**Finding the strain along [001] under uniaxial stress that gives SrMoO4 (I4_1/a) the wanted volume per atom**

For SrMoO4 (I4_1/a), the task is to tune the strain along [001] under uniaxial stress until the volume per atom is 15.388 Å³ to within 0.020 Å³. The calculations were done with PBE in VASP 6.6.1. Only 0, +1, +2 and +3 % are available as settings for the runs, so intermediate values can't be checked directly.

At 0 %, the first calculation comes out at 15.199 Å³.

As the value is too low and stretching a crystal usually gives it more volume, the search shifts to +1 %. That run gave 15.275 Å³.

Still not there, though the change went the right way. The next run, at +3 %, gives 15.428 Å³.

Between +1 % and +3 % the value crosses the target, so +2 % is next. It comes out at 15.350 Å³.

No setting hits the target here. +2 % and +3 % are neighbours, and 15.388 Å³ lies between their results, but neither lands within the tolerance. The closest is +2 %, with 15.350 Å³. A straight line between the two results reaches 15.388 Å³ at about +2.5 %.

All of the runs mentioned so far are collected here, oldest first:

```
strain (%),volume per atom (Å³)
0,15.199
1,15.275
3,15.428
2,15.350
```